### The biaxial strain in the (100) plane at which MgZnCl4 (C2/m) reaches the wanted density

To find the biaxial strain in the (100) plane at which MgZnCl4 (C2/m) has a density of 3.039 g/cm³ (within 0.006 g/cm³), I did a series of PBEsol+D3 runs with SIESTA. I should mention that I'm limited to -1.6, -0.8, 0, +0.8 and +1.6 %, and runs at any other setting aren't possible.

Starting at 0 %, I obtained 3.097 g/cm³. So far the value had come out too high. As stretching a crystal usually lowers its density, the sensible next step was +1.6 %, and that run gave 3.039 g/cm³. That falls within the tolerance, so no further runs were needed.